**Finding a crystal with a given minimum direct gap among crystals that contain palladium**

Among 9 crystals that contain palladium, one with a minimum direct gap of 2.589 eV to within 0.080 eV was sought. Candidates were calculated one at a time with HSE06 in VASP 6.6.1. Before these calculations, the structures had been relaxed with PBE.

For each candidate, the known mean atomic mass is given in the following table.

| candidate | structure | mean atomic mass (u) |
|---|---|---|
| PdS | P4_2/mmc | 69.24 |
| Ba2NaLiPd2H6 | P-3m1 | 43.62 |
| K2PdC2 | P-3m1 | 41.73 |
| Cs2PdC2 | P-3m1 | 79.25 |
| Li2PdH4 | I4/mmm | 17.76 |
| CaPdBr6 | R-3 | 78.24 |
| ZrPdSn | half-Heusler | 105.45 |
| Rb2PdC2 | P-3m1 | 60.28 |
| Rb4PdPtF12 | R-3m | 48.41 |

Since, for crystals that contain palladium, a higher mean atomic mass has mostly been found together with a smaller minimum direct gap, this trend served as a guide for the choice.

For Rb4PdPtF12, the first candidate, the result is 3.576 eV. The value lies above the target. The search therefore moves to Cs2PdC2, whose mean atomic mass of 79.25 u is higher, and obtains 2.560 eV. The search thus ends with this crystal, which meets the target within the tolerance.